### Data on Fe6CoNi (Amm2): volume per atom versus biaxial strain in the (001) plane

This section follows a search for the biaxial strain in the (001) plane that brings the volume per atom of Fe6CoNi (Amm2) to 11.44 Å³, with a tolerance of 0.01 Å³, based on PET-OMat-S runs in UPET. Runs are available at -0.5, 0, +0.5 and +1 % and at no other settings, which means the setting in question can only be one of these.

The initial run is made at 0 % and gives 11.52 Å³.

It is known that stretching a crystal usually gives it more volume. With the current value too high, this pointed the search toward -0.5 %, and the run there gave 11.44 Å³.

This satisfies the tolerance, and the search is complete.